This section searches 13 crystals of space group Cm for a density of 5.209 g/cm³ within 0.200 g/cm³, calculating one candidate at a time with LDA in SIESTA. The mean atomic mass of each candidate is already known and is listed in the following table.

```
candidate       mean atomic mass (u)
Mg2SeS                         39.91
WSeS                           98.29
CdGe2SnN4                      54.05
Zn3Cd3Te5S                    100.29
NbWTe4                        131.19
MgCd3Se2S2                     72.95
Mg2ZnCd3Te2Se4                 85.19
Ga4In2As5P                     76.18
Mg3Zn3Se5S                     58.00
TaWO3                          82.56
PtWTe4                        148.22
Al3SbAs2                       58.76
Mg5PbSe3S3                     55.15
```

Within crystals of space group Cm, those with a higher mean atomic mass have in earlier results mostly shown a higher density. The next candidate is chosen with this in mind.

For Mg2SeS, the first candidate, the calculation gives 2.756 g/cm³.

This is too low, so a crystal with a higher mean atomic mass is taken next: MgCd3Se2S2, with a mean atomic mass of 72.95 u. It gives 4.791 g/cm³.

A straight line through the two latest results reaches the target at a mean atomic mass near 79.74 u. With 82.56 u, TaWO3 is the nearest remaining candidate and gives 12.774 g/cm³.

A straight line through the last two results places the target at a mean atomic mass of about 73.45 u. Of the remaining candidates, Ga4In2As5P comes nearest (76.18 u), and it gives 5.321 g/cm³.

This is the crystal that was looked for, and the search stops here.